Which of 10 crystals of space group I4/mmm has a volume per atom of 12.883 Å³, within 0.400 Å³? You calculate the volume per atom for one candidate at a time with SevenNet-0 in SevenNet 0.13.0.

For each candidate you already know the mean atomic mass, as listed here.

| candidate | mean atomic mass (u) |
|---|---|
| Cs2Sr2BrCl5 | 69.8 |
| LaPd2P2 | 82.7 |
| CoNi8 | 58.7 |
| HfCo2Si2 | 70.5 |
| La2TeO2 | 87.5 |
| BaMnAsP | 74.5 |
| SrFe2P2 | 52.3 |
| LaCo2B2 | 55.7 |
| BaCo2As2 | 81.0 |
| VSi2 | 35.7 |

We pick candidates with a simple rule that holds for crystals of space group I4/mmm: a higher mean atomic mass usually comes with a larger volume per atom. For La2TeO2, the first candidate, you obtain 22.637 Å³. The result lies above the target. You move to a lower mean atomic mass and pick HfCo2Si2 (70.5 u), which yields 13.384 Å³. A straight line through the last two results puts the target at a mean atomic mass of about 69.6 u. Of the candidates left, Cs2Sr2BrCl5 comes nearest with 69.8 u, and it gives 38.507 Å³. With Cs2Sr2BrCl5, the value moves the wrong way. The mean atomic mass does not tell the whole story, so you keep searching. Since the value exceeds the target, VSi2 comes next, with a lower mean atomic mass of 35.7 u. It gives 12.835 Å³. That matches the target of 12.883 Å³, and the search ends after four runs.